Matching a target minimum direct gap within crystals of two elements

Which of 11 crystals of two elements has a minimum direct gap of 2.013 eV, within 0.100 eV? Runs with PBE in CP2K test one candidate at a time. These calculations start from structures relaxed with another method, PBE+D3(BJ). The mean atomic mass is already known for each candidate:

```
candidate  structure  mean atomic mass (u)
WSe3          P4/ncc                   105
MoSe2       P6_3/mmc                    85
MoS2             R3m                    53
MoO3            Ama2                    36
HfS2            Pa-3                    81
ZrCl4           P2/c                    47
Sb2S3           Pnma                    68
HfS2       CdI2 type                    81
V2O5          P2_1/m                    26
HfS2          P6_3mc                    81
CrO3            Ama2                    25
```

Guide for the search: in earlier results for crystals of two elements, the minimum direct gap is mostly smaller where the mean atomic mass is higher.

Run 1 is for V2O5. It gives 1.752 eV. This is too low. The next choice is CrO3, whose mean atomic mass is lower, at 25 u. It gives 1.986 eV. The result is within the tolerance. This crystal is the answer. The search took two runs.